For ZnSnTe2 (single layer), the goal is a film height of 4.898 Å within 0.020 Å, and PBEsol calculations in GPAW 26.7.0 are used to find the biaxial strain in its plane that achieves it. Because the runs could be performed only at -1.5, 0, +1.5 and +3 %, the search for the wanted value is restricted to these settings.

Starting at 0 %, the calculation returns 5.032 Å. This is too high, and a single run does not show which way to go, so a second run is made at +1.5 %. It gives 4.949 Å. A straight line through the last two runs reaches the target at about +2.4 %. The nearest available setting is +3 %, which gives 4.866 Å. Although the results for the adjacent settings +1.5 % and +3 % enclose the target of 4.898 Å, both lie outside the tolerance, so the search found no suitable setting. The closest is +3 %, with 4.866 Å, and a straight-line estimate puts the crossing at about +2.4 %.